Tuning the volume per atom of Ga2In2AsN3 (Pm) through the strain along [100] under uniaxial stress

This section searches for the strain along [100] under uniaxial stress at which Ga2In2AsN3 (Pm) has a volume per atom of 16.56 Å³, within 0.01 Å³. The runs use PBE in CP2K 2026.2. Results are available for -1.5, -0.75, 0, +0.75 and +1.5 %, and nowhere in between.

Starting at +0.75 % gives a value of 16.76 Å³.

So far the result is too high, and stretching a crystal usually gives it more volume. This points to -0.75 % as the next setting. It gives 16.63 Å³.

A straight line through the last two runs reaches the target at about -1.56 %. The nearest available setting is -1.5 %, which gives 16.56 Å³.

Since this lies within the tolerance of the target, no further runs are needed.